Finding the pressure at which Al2AsP (Cm) reaches a target lattice parameter a

The question: at which pressure does the lattice parameter a of Al2AsP (Cm) reach 12.9195 Å, within 0.0100 Å? We answer it with PBEsol calculations in VASP. The available settings are 0, 1.5, 3 and 6 GPa. No other values can be run.

We start at 0 GPa. The result is 13.0671 Å. The value so far is too high. Since pressure usually shortens the lattice parameters, the next setting is 3 GPa. It gives 12.9151 Å. This is within the tolerance. The search ends after two runs. To hit 12.9195 Å exactly, the setting would be about 2.91 GPa. This is an interpolation between the runs.